For Y (hcp), the mean nearest-neighbour distance depends on the pressure. Using PBEsol in VASP, we search for the pressure that gives 3.437 Å, within 0.005 Å. Consider only 0, 1, 2 and 4 GPa, since runs at any other setting are not possible here.

At 0 GPa, the calculation yields 3.482 Å.

With the value too high, the next setting is chosen on the side indicated by the fact that pressure usually brings the atoms closer together. This is 2 GPa, and the result is 3.434 Å. This meets the target of 3.437 Å within the tolerance. The search ends after two runs.